For Si2N2O (Cmc2_1), which strain along [010] under uniaxial stress gives a minimum direct gap of 4.923 eV, to within 0.005 eV? Calculations with PBE, run in VASP, will tell us. Calculations are possible at 0, +1, +2 and +3 %, but not at any setting in between.

Starting at +2 %, we obtain 4.864 eV. That value is too low, but a single run does not show in which direction to move. A second run at +3 % gives 4.826 eV.

A linear estimate from the last two runs puts the target at about +0.4 %. The nearest setting we can use is 0 %, giving 4.921 eV. That is within the tolerance, so the search finishes after three runs.